The density of Si (diamond) should come to 5.16 g/cm³ (tolerance 0.08 g/cm³). The share of Si replaced by Sn is varied, and each setting is calculated with PET-OMat-S in UPET. The available settings are 0, 12.5, 62.5, 75 and 100 %, and no others can be run.

At 12.5 % the result is 2.97 g/cm³.
The value is below the target. To learn the direction, 0 % is tried next and gives 2.28 g/cm³.
Drawing a straight line through the two latest results points to roughly 52 %. At 62.5 %, the nearest setting, the value is 4.68 g/cm³.
A straight line through the last two runs reaches the target at about 75 %. The nearest available setting is 75 %, which gives 4.95 g/cm³.
Right direction, too short a step. The next run at 100 % gives 5.35 g/cm³.
Search ends without a match. 75 % and 100 % are adjacent settings, and 5.16 g/cm³ falls between their results. Neither is within the tolerance. The nearer one is 100 %, with 5.35 g/cm³. Linear interpolation puts the target at about 88 %.